At which pressure does the mean nearest-neighbour distance of HfGeO3 (Amm2) attain 1.967 Å, within a tolerance of 0.001 Å? This question is addressed by PBE calculations in GPAW 26.7.0. The set of settings at which runs were possible comprises 0, 3, 6 and 9 GPa and no others.

At 0 GPa, the first result is 1.972 Å.

The current value is too high. As pressure usually brings the atoms closer together, the appropriate next setting is 3 GPa, for which the calculation returned 1.966 Å.

This value lies within the tolerance, and the search therefore ends after two runs.

From the interpolated results, exactly 1.967 Å corresponds to a setting of about 2.50 GPa.